Matching a required minimum direct gap within crystals of three elements

I am looking for a crystal among 12 crystals of three elements whose minimum direct gap is 1.5 eV, give or take 0.1 eV. Each candidate is calculated separately with PBE in the unnamed code.

From earlier calculations I already have the mean nearest-neighbour distance of every candidate. They are listed here.

```
candidate              mean nearest-neighbour distance (Å)
AlInO3 (R32)                                         1.991
SiSnC2 (P6_3mc)                                      1.966
MgWO4 (I4_1/amd)                                     1.833
TiPtSn (half-Heusler)                                2.698
LaB3O6 (C2)                                          1.481
NaSnP (P6_3mc)                                       2.742
Mn2SbCl (P-6m2)                                      2.776
AlGaO3 (R3c)                                         1.900
Zr3TiO8 (Pmm2)                                       2.000
YAl2N3 (Immm)                                        2.080
YGaO3 (R3c)                                          2.021
ScPO4 (I4_1/amd)                                     1.659
```

Earlier results for crystals of three elements show that those with a larger mean nearest-neighbour distance mostly have a smaller minimum direct gap. This relation guides the choice among the candidates.

1. First run: AlInO3, giving 2.6 eV.
2. The value lies above the target, which points to a larger mean nearest-neighbour distance. The next candidate is YAl2N3, with 2.080 Å, and it yields 2.0 eV.
3. Since the result is above the target, I picked a crystal with a larger mean nearest-neighbour distance: TiPtSn, at 2.698 Å. It gives 1.4 eV.

The answer is TiPtSn, at 1.4 eV, found in three runs.